# Screening crystals of three elements for a target entropy at 298 K

Among 12 crystals of three elements, I'm looking for one whose entropy at 298 K comes to 13.9 J/(K·mol of atoms), within 1.0 J/(K·mol of atoms). Method: PET-OMAD-S in UPET 0.3.1, one candidate per run.

The mean atomic mass is already known for each candidate:

```
candidate         mean atomic mass (u)
BiVO4 (I4_1/a)                    54.0
HfSiS (P4/nmm)                    79.5
CdSO4 (Cmcm)                      34.7
Ca4Te3Se (Pm-3m)                  77.8
VAlO4 (Cmcm)                      23.7
BaSr3Cl8 (Pm-3m)                  57.0
Al4Co3Ru (Im-3m)                  48.2
BaMg2P2 (P-3m1)                   49.6
B3AsN2 (I-4m2)                    22.6
ZnHgS2 (P3m1)                     82.5
GeSnO4 (I4_1/a)                   42.6
NaTlO2 (R-3m)                     64.8
```

For crystals of three elements, previous results show the entropy at 298 K is mostly higher where the mean atomic mass is higher. We use this to pick the next candidate.

Starting with GeSnO4, the calculated entropy at 298 K is 17.9 J/(K·mol of atoms). The result is above the target, so the next candidate should have a lower mean atomic mass. CdSO4 has 34.7 u and comes out at 21.1 J/(K·mol of atoms). With CdSO4, the result moved off target despite its mean atomic mass. The search goes on. To bring the value down, B3AsN2 is calculated (mean atomic mass 22.6 u, lower): 8.1 J/(K·mol of atoms). A straight line through the last two results puts the target at a mean atomic mass of about 28.0 u. Among the remaining candidates, VAlO4 comes nearest, at 23.7 u. It gives 14.1 J/(K·mol of atoms). So this crystal is the one, and no further candidates need checking.